**Determination of the biaxial strain in the (11-20) plane at which SiO2 (P3_121) attains a target density**

The question addressed was at which biaxial strain in the (11-20) plane the density of SiO2 (P3_121) attains 2.399 g/cm³, within 0.010 g/cm³. It was answered by PBE calculations performed with VASP. No runs can be carried out except at 0, +1, +2 and +3 %.

The first run, at 0 %, gave 2.476 g/cm³. So far the result is too high. It is known that stretching a crystal usually lowers its density. Accordingly, +1 % is chosen as the next setting, and 2.429 g/cm³ is obtained. A straight line through the last two runs reaches the target at about +1.6 %. The nearest available setting, +2 %, was used next and gave 2.378 g/cm³. No setting reaches the target within the tolerance. The target of 2.399 g/cm³ lies between the results for the neighbouring settings +1 % and +2 %, but neither result is close enough. The closest is obtained with +2 %, at 2.378 g/cm³. A straight line between the two results reaches the target at about +1.6 %.

The following table lists every run in the sequence in which it was carried out.

\begin{tabular}{lr}
\hline
strain (\%) & density (g/cm³) \\
\hline
0 & 2.476 \\
1 & 2.429 \\
2 & 2.378 \\
\hline
\end{tabular}